Which of 9 crystals of space group I4/mmm that contain oxygen has a maximum zone-centre phonon frequency without LO shift of 462 cm⁻¹, within 10 cm⁻¹? We calculate the maximum zone-centre phonon frequency without LO shift one candidate at a time with WC in SIESTA 5.4.2. From earlier calculations, the mean nearest-neighbour distance of each candidate is already known:

```
candidate	mean nearest-neighbour distance (Å)
Ca2SiO4	1.94
Zr2N2O	2.04
SiPb2O4	2.05
Bi2SO2	2.50
Bi2SeO2	2.53
Y2AuO4	2.18
Sr2SiO4	2.03
Cd2SiO4	1.94
Ti2N2O	1.88
```

The choice is guided by earlier results for crystals of space group I4/mmm that contain oxygen, where a larger mean nearest-neighbour distance mostly went along with a lower maximum zone-centre phonon frequency without LO shift. For Ca2SiO4, the first crystal calculated, the maximum zone-centre phonon frequency without LO shift is 756 cm⁻¹. The last value is too high. A larger mean nearest-neighbour distance points to Bi2SO2, at 2.50 Å, which gives 468 cm⁻¹. That matches the target within the tolerance. This crystal is the one we were looking for.